The question was what pressure brings the volume per atom of TiMoS4 (P-6m2) to 16.609 Å³, give or take 0.080 Å³. I searched for the answer with PBE+D3(BJ) in VASP. Runs are possible only at 0, 2, 4 and 6 GPa.

My first run, at 0 GPa, gave 17.730 Å³. The last result was too high, and since pressure lowers the volume per atom, 2 GPa was the sensible next setting. That run gave 17.085 Å³. From a linear estimate based on the last two results, the target should lie near 3.5 GPa. I ran the closest available setting, 4 GPa, and got 16.601 Å³. This meets the target of 16.609 Å³ within the tolerance, and I ended the search after three runs.